The question was at which shear strain between [1-100] and [0001] the mean nearest-neighbour distance of Ni2SeS (P-6m2) would be 2.39 Å, with a tolerance of 0.01 Å. It was answered by runs with PBE in VASP. The available settings were limited to 0, +1.8, +3.6 and +5.4 %, and no runs were made at other values.

The search began at 0 %, where the calculation gave 2.43 Å. The value from the first run was too high, and that run had already used a setting at the limit of the range. This left settings on one side only. The run with +3.6 % gave 2.39 Å. This met the tolerance, and the search stopped after two runs.